Selecting among crystals of three elements by formation energy

Task: find which of 12 crystals of three elements has a formation energy of −3.0977 eV/atom, within 0.1000 eV/atom. Formation energy is calculated one candidate at a time with r2SCAN in VASP. For each candidate, the mean nearest-neighbour distance is available from earlier calculations. The values are as follows.

| candidate | mean nearest-neighbour distance (Å) |
|---|---|
| BaTiS3 (P3m1) | 2.589 |
| CaIr2As2 (I4/mmm) | 2.616 |
| ZrSiS4 (R-3m) | 2.450 |
| NbPtRu2 (Heusler) | 2.701 |
| LiInSe2 (I-42d) | 2.566 |
| BaRuO3 (cubic perovskite) | 2.180 |
| LiAg2Sn (P4_2/mmc) | 2.794 |
| LuYO3 (cubic perovskite) | 2.264 |
| Cu6Sb3As (R-3m) | 2.439 |
| Si3GeSn2 (Imm2) | 2.474 |
| MgZn2S3 (Cc) | 2.350 |
| TaAlO4 (P-4m2) | 1.904 |

The choice is guided by earlier results for crystals of three elements: where the mean nearest-neighbour distance is larger, the formation energy is mostly higher as well.

Candidate one, CaIr2As2, yields −0.6447 eV/atom.

To bring the value down, LuYO3 (mean nearest-neighbour distance 2.264 Å, so smaller) is tried: −3.0854 eV/atom.

With this result inside the tolerance, this crystal is the answer. The search ends.